Using SIESTA at the LDA level, I search 8 films that contain antimony for an ionisation energy of 4.986 eV, with a tolerance of 0.020 eV, calculating one candidate at a time. The geometries come from an earlier relaxation with PBEsol, not from the method used for the properties.

The table gives the band gap of every candidate, as obtained in earlier calculations.

| candidate | crystal structure | film | band gap (eV) |
|---|---|---|---|
| Al6SbAsP4(010) | Cm | 17.9 Å | 0.525 |
| In3SbAs2(11-20) | P3m1 | 6.6 Å | 0.324 |
| BaCd2Sb2(10-11) | P-3m1 | 7.3 Å | 0.673 |
| In3Sb2As(11-20) | P3m1 | 6.8 Å | 0.253 |
| Al2InSbAs2(100) | Imm2 | 4.2 Å | 1.466 |
| Al4GaSb5(11-20) | R3m | 8.7 Å | 0.671 |
| NaLiSb2Se4(010) | Cm | 14.3 Å | 0.346 |
| Ge15Sb2N18(0001) | – | 8 Å, Sb at the surface | 0.711 |

Among films that contain antimony, a larger band gap has mostly gone with a higher ionisation energy in earlier results, and I rely on this to choose among the candidates.

A first calculation for In3SbAs2(11-20) yields 4.926 eV. Since the value is too low, the next candidate should have a larger band gap. I take NaLiSb2Se4(010) (0.346 eV), which yields 4.986 eV. This crystal is the one sought, as its value is close enough to 4.986 eV to meet the tolerance.